Volume per atom of GeBi2Sb2Te7 (P3m1) as a function of biaxial strain in the (0001) plane

The aim was to find the biaxial strain in the (0001) plane at which the volume per atom of GeBi2Sb2Te7 (P3m1) reached 33.294 Å³, within 0.090 Å³. This was answered with rev-vdW-DF2 calculations in CP2K 2026.2. No runs were possible between or beyond the listed settings, which were -3, -1.5, 0, +1.5 and +3 %.

A first run at 0 % gave 33.776 Å³. The value so far was too high. Since stretching a crystal usually gives it more volume, the next run used −3 %, which gave 32.857 Å³. A straight line through the last two runs reached the target at about −1.6 %. The nearest setting available, −1.5 %, gave 33.317 Å³. This was within the tolerance, and the search ended after three runs.